# Matching a target elastic constant C12 within crystals of three elements

This report follows a search among 8 crystals of three elements. The target is an elastic constant C12 of 131.24 GPa within 4.00 GPa, and we calculate each candidate with HSEsol in the unnamed plane-wave code.

Earlier calculations provide the volume per atom of each candidate, listed below.

| candidate | structure | volume per atom (Å³) |
|---|---|---|
| HfZn3Al3 | R-3m | 17.815 |
| SrNiCl6 | R-3m | 24.196 |
| ZrTaC2 | P-3m1 | 11.700 |
| HfZn3Ga3 | R-3m | 17.579 |
| NiPd2Sn | P4/mmm | 14.441 |
| Fe2PtSn | F-43m | 14.762 |
| ZrNbC2 | P-3m1 | 11.730 |
| InNiSn | half-Heusler | 18.831 |

The search relies on earlier results for crystals of three elements, in which a larger volume per atom mostly comes with a lower elastic constant C12.

For HfZn3Ga3, the first candidate, we get 58.67 GPa. We are below the target and move to a smaller volume per atom: ZrNbC2, at 11.730 Å³, yields 133.24 GPa. With this result the crystal matches 131.24 GPa, and the search stops after two runs.